The task is to find the biaxial strain in the (100) plane at which Ti2TaPd3Ge3 (Amm2) has a mean nearest-neighbour distance of 2.549 Å, to within 0.003 Å, using calculations with PBE in VASP. Only -1.5, 0, +1.5 and +3 % are available as settings for the runs, and any answer must be chosen from among them.

As a starting point we take 0 %, and the result is 2.572 Å. Since the value is too high and stretching a crystal usually moves its atoms apart, there is no need to test settings on the other side. The next run, at −1.5 %, produces 2.549 Å. The result is within the accepted tolerance, so we can stop.